## Strain along [010] under uniaxial stress as a control parameter for the minimum direct gap of MgZnSiO4 (Imma)

The target is a minimum direct gap of 3.80 eV for MgZnSiO4 (Imma), within 0.02 eV. The corresponding strain along [010] under uniaxial stress is located by a sequence of r2SCAN calculations in GPAW 26.7.0. The set of settings at which runs are possible is limited to -2.4, -1.2, 0, +1.2 and +2.4 %.

A first calculation at 0 % gives 4.00 eV.

The value exceeds the target. Since one run does not indicate the direction of change, a second calculation is made at -2.4 %. It gives 4.19 eV.

The straight line through the two most recent results meets the target at roughly +2.5 %. At +2.4 %, the nearest setting that can be used, the calculation gives 3.81 eV.

The target, 3.80 eV, is thus reached within the tolerance after three runs.